We searched for the strain along [001] under uniaxial stress that brought the effective hole mass of Sb2Se3 (Pnma) to 0.344 mₑ, to within 0.004 mₑ, using PBE+D3(BJ) calculations in GPAW 26.7.0 with local orbitals. Only a fixed set of settings was available for the simulations: -4.5, -3, -1.5 and 0 %.

Starting at 0 %, the calculation returned 0.409 mₑ. An extreme setting opened the search and produced a value above the target. The next step therefore went the only way left, to −1.5 %, where the result was 0.375 mₑ. Fitting a straight line to the last two runs gave an estimate of about −2.9 %. The closest available setting was −3 %, and it yielded 0.343 mₑ. The value was within the tolerance of the target, which ended the search after three runs.